## ZrHfCN (Cm): the biaxial strain in the (010) plane that gives a wanted density

At which biaxial strain in the (010) plane does the density of ZrHfCN (Cm) reach 9.779 g/cm³, within 0.020 g/cm³? Calculations with PBE in VASP answer this. We can run at 0, +1, +2 and +3 % and at no other setting.

First result: 9.644 g/cm³, at +2 %. The current value is too low. Stretching a crystal usually lowers its density, so 0 % is the next choice, and it gives 9.934 g/cm³. A linear estimate from the last two runs puts the target at about +1.1 %, so we run the closest setting, +1 %, and get 9.789 g/cm³. This lies close enough to the target of 9.779 g/cm³, and the search is complete after three runs.